Finding the strain along [0001] under uniaxial stress at which MgGeN2 (R-3m) reaches a target volume per atom

The volume per atom of MgGeN2 (R-3m) should come to 9.596 Å³, within 0.009 Å³. Calculations in Quantum ESPRESSO 7.5 with PBEsol show at which strain along [0001] under uniaxial stress this happens. Runs are possible only at -0.8, 0, +0.8 and +1.6 %.

At 0 %, the first result is 9.469 Å³. The current result is too low. It is known that stretching a crystal usually gives it more volume. This points to +0.8 %, which gives 9.531 Å³. A straight line through the last two runs reaches the target near +1.64 %. The nearest available setting is +1.6 %, which gives 9.594 Å³. The result is close enough to the target of 9.596 Å³. The search stops here.

The following table gives every run, in the order it was made.

| strain (%) | volume per atom (Å³) |
|---|---|
| 0 | 9.469 |
| 0.8 | 9.531 |
| 1.6 | 9.594 |